## Matching a required electron affinity within a set of films with (11-20) faces

For 10 films with (11-20) faces, the electron affinity is calculated with PBEsol in Quantum ESPRESSO 7.5, candidate by candidate, until one reaches 1.3 eV within 0.1 eV. Earlier calculations give the band gap of each candidate, listed below.

```
candidate       crystal structure    film  band gap (eV)
In2TeC(11-20)                 R3m   3.9 Å            1.1
Na2HCl(11-20)                R-3m   3.7 Å            3.5
BiP(11-20)                    R3m  10.2 Å            0.2
LiAgF2(11-20)            P6_3/mmc   5.9 Å            1.8
GaIn2N3(11-20)               P3m1   3.4 Å            1.3
GaAlAs2(11-20)                R3m   6.0 Å            0.2
CdHg2S3(11-20)               P3m1   8.3 Å            0.9
Ca2SbBr(11-20)              P-6m2   7.9 Å            1.1
Cs2BrCl(11-20)               R-3m   5.0 Å            4.3
AlBN2(11-20)                  R3m   7.1 Å            2.0
```

Earlier results for films with (11-20) faces show that those with a larger band gap mostly have a smaller electron affinity. The search uses this to choose the next candidate. First calculated is AlBN2(11-20). Its electron affinity comes out as 2.9 eV. The result is too high, so the next candidate has a larger band gap: Na2HCl(11-20), with 3.5 eV. It gives 1.3 eV. This crystal meets the target of 1.3 eV, found after two runs.